## Finding the biaxial strain in the (0001) plane that gives CoH2O2 (P-3m1) a set in-plane stress

The in-plane stress of CoH2O2 (P-3m1) depends on the biaxial strain in the (0001) plane. We look for the setting that gives -1.143 GPa, within 0.300 GPa. Each run uses rev-vdW-DF2 in VASP 6.6.1. The runs exist for -1.6, -0.8, +0.8 and +1.6 %, and for no other settings.

The first run, at +1.6 %, gives 2.527 GPa. Our current result is too high. Because more stretching needs more tensile stress, we choose +0.8 % next. That run gives 1.280 GPa. The last two runs give a linear estimate of about -0.75 %. We choose -0.8 %, the closest setting, and find -1.320 GPa. That is close enough to -1.143 GPa, and we stop here after three runs.

Read the table from top to bottom to follow the runs as they happened.

```
strain (%)  in-plane stress (GPa)
1.6                         2.527
0.8                         1.280
-0.8                       -1.320
```